Out of 13 crystals that contain aluminium, the search looks for one with a band gap of 5.657 eV ± 0.200 eV. Each candidate is calculated in turn with G0W0@LDA in ABINIT. All calculations start from structures previously relaxed with PBE.

The mean atomic mass, known for all candidates, is given in the table below.

```
candidate	mean atomic mass (u)
Al2InAs3 (P3m1)	65.6
Al2InP3 (P3m1)	43.6
AlInP2 (R3m)	50.9
Al2SbAs (P3m1)	62.7
Al2InSb3 (P3m1)	89.0
AlN (P6_3/mmc)	20.5
YAlN2 (P4/mmm)	36.0
Al2AsP (P-4m2)	40.0
Al2AsP (R3m)	40.0
GaAlP2 (P-4m2)	39.7
AlGaInP3 (P3m1)	50.7
AlB2SbP2 (P3m1)	38.7
AlBN2 (P3m1)	16.5
```

The choice of candidate is guided by earlier results for crystals that contain aluminium: where the mean atomic mass is higher, the band gap is mostly smaller. For AlGaInP3, the first crystal calculated, the band gap is 1.624 eV. Since the result is below target, AlBN2 is chosen for its lower mean atomic mass of 16.5 u. It gives 5.748 eV. The search therefore ends with this crystal, having required two runs in total.